Finding the pressure at which Ag3Au3Sn2 (Pmm2) reaches a target lattice parameter c

We determine at what pressure the lattice parameter c of Ag3Au3Sn2 (Pmm2) comes to 5.225 Å within a tolerance of 0.007 Å. The calculations are carried out with PBEsol in VASP 6.6.1. Only the settings 0, 2.5, 5 and 10 GPa are admissible in the runs, which means that the search proceeds over these values alone.

Starting at 0 GPa, we obtain 5.308 Å. As the current result is too high and pressure usually shortens the lattice parameters, the search continues on the side this indicates, with 5 GPa. That run gives 5.227 Å. With this value inside the tolerance, the search is complete after two runs.